Suppose we need the mean nearest-neighbour distance of ZrHf7C8 (C2/m) to be 2.272 Å, to within 0.001 Å. At which pressure does that happen? Calculations with LDA in SIESTA can tell us. Before you choose, check which settings are available. The calculations exist only for 0, 2.5, 5 and 10 GPa.

As a first run, we take 0 GPa. This gives 2.286 Å. So far the value is too high. Since pressure usually brings the atoms closer together, the next setting should lie on the side this points to, so we try 2.5 GPa. It gives 2.279 Å. From the last two runs, a linear estimate puts the target at roughly 5.0 GPa. We take 5 GPa, the nearest available setting, and obtain 2.272 Å. This result is close enough to the target of 2.272 Å, and the search stops here after three runs.